Tuning the volume per atom of Al3Ga3AsN5 (Cm) by biaxial strain in the (010) plane

Which biaxial strain in the (010) plane gives Al3Ga3AsN5 (Cm) a volume per atom of 12.777 Å³ within 0.030 Å³? Calculations with PBE in VASP answer this. No settings other than -2, -1, 0, +1 and +2 % can be run.

At −2 %, the first calculation yields 12.528 Å³. The search moves to 0 %, because the value is too low and stretching a crystal usually gives it more volume. The result there is 12.841 Å³.

With the target bracketed by the runs at −2 % and 0 %, the run at −1 % gives 12.684 Å³. No setting meets the target. Adjacent settings −1 % and 0 % give results on either side of 12.777 Å³, neither within the tolerance. With 12.841 Å³, 0 % is the closer of the two. A linear estimate between them places the target at about −0.4 %.